Goal: a minimum direct gap of 1.671 eV, to within 0.070 eV. The candidates are 15 crystals that contain carbon. PBEsol calculations in Quantum ESPRESSO 7.5 are run for one at a time.

Each candidate has a known mean nearest-neighbour distance. These values come from earlier calculations and are listed below.

```
candidate            mean nearest-neighbour distance (Å)
Ca2C (antifluorite)                                 2.69
Li4PC2N3 (Amm2)                                     1.61
CsPbHCO3 (P-6m2)                                    1.86
LiInC (P6_3/mmc)                                    2.38
CuTeCN (R3m)                                        1.57
BaC2 (C2/c)                                         1.82
TiHgCO (P3m1)                                       1.94
SiSnC2 (P-4m2)                                      1.98
LiAgCS3 (Cc)                                        1.96
CaMgC2O6 (R-3)                                      1.48
GaC2N (P222_1)                                      1.68
Si2SnC3 (I-4m2)                                     1.95
HfSi5C6 (P3m1)                                      1.91
GePbC2 (P-4m2)                                      2.08
SiC (Pnnm)                                          1.74
```

Among crystals that contain carbon, a larger mean nearest-neighbour distance mostly goes with a smaller minimum direct gap. Earlier results show this. We use it to pick the next candidate.

The search begins with GePbC2. It gives 0.448 eV. This falls short. A smaller mean nearest-neighbour distance should help, so SiC is tried. Its mean nearest-neighbour distance is 1.74 Å, its result 1.670 eV. That is close enough to 1.671 eV. The search ends after two runs.